At what biaxial strain in the (111) plane does the density of InAs (zinc blende) reach 5.720 g/cm³, within 0.010 g/cm³? Calculations with PBEsol+D3(BJ) in SIESTA are used to answer this. The available runs are limited to the settings -1.2, 0, +1.2 and +2.4 %.

Starting at +2.4 %, one obtains 5.463 g/cm³.

The value so far is too low. Since stretching a crystal usually lowers its density, the next setting is 0 %, which gives 5.635 g/cm³.

The straight line through the two most recent results meets the target at about -1.2 %. The nearest possible setting is -1.2 %, and it gives 5.726 g/cm³.

The result meets the target within the tolerance, and the search stops here, after three runs.